We have 12 crystals that contain palladium and want one with a net spin moment per atom of 0.5 μB, within 0.1 μB. The net spin moment per atom is calculated for one candidate at a time, with PBEsol using Quantum ESPRESSO 7.5. The table below lists the density of states near the Fermi level of each candidate, taken from earlier calculations.

\begin{tabular}{lrr}
\hline
candidate & structure & DOS within 0.2 eV of the Fermi level (states/eV per atom) \\
\hline
Fe2NiPd & P3m1 & 1.0 \\
MnFePdPt & Cmmm & 1.0 \\
MnFeNi4Pd2 & P4/mmm & 0.7 \\
MnCo2Pd5 & Pm & 1.0 \\
FePd2Pt & Pmmm & 0.9 \\
Ni3Pd & Pmmm & 1.6 \\
NiPd & P-3m1 & 1.9 \\
VPd3 & Cu3Au type & 1.1 \\
CoNi2Pd2 & I4mm & 1.3 \\
Fe2Ni3PdPt2 & Pmm2 & 0.8 \\
Co2Ni3Pd & P3m1 & 1.2 \\
Co4Pd & I4/mmm & 1.1 \\
\hline
\end{tabular}

The choice is guided by earlier results for crystals that contain palladium. In these, a higher density of states near the Fermi level mostly comes with a smaller net spin moment per atom.

Our first choice is FePd2Pt, and its net spin moment per atom turns out to be 1.0 μB.

This is too high, so a crystal with a higher density of states near the Fermi level comes next: CoNi2Pd2, with 1.3 states/eV per atom. It gives 0.8 μB.

Joining the last two results with a straight line points to a density of states near the Fermi level near 1.9 states/eV per atom. The closest remaining candidate is NiPd, at 1.9 states/eV per atom, which yields 0.5 μB.

Since the result lies within the tolerance of the target, this is the crystal we were searching for.